At which share of Mg replaced by Zn does the volume per atom of Mg4Te2SeS (Pm) reach 28.41 Å³, within 0.20 Å³? We answer this with PBEsol calculations in VASP. We can run calculations only at 0, 25, 50, 75 and 100 %.

A first run at 25 % returns 27.37 Å³. The value lies below the target. A single run gives no direction, so we try 0 % next and obtain 28.48 Å³. This value falls within the tolerance, and the search concludes.